At what pressure does the density of Si5SnC6 (P3m1) reach 4.08 g/cm³, within 0.01 g/cm³? We answer this with PBE calculations in SIESTA 5.4.2. Runs are limited to 0, 1.5, 3, 4.5 and 6 GPa, and no intermediate settings are available.

Starting at 4.5 GPa, we obtain 4.05 g/cm³.

Physically, pressure raises the density. As the value so far is too low, the next run was made with 6 GPa, which yields 4.08 g/cm³. The result is within the tolerance of the target value, so no further runs are needed.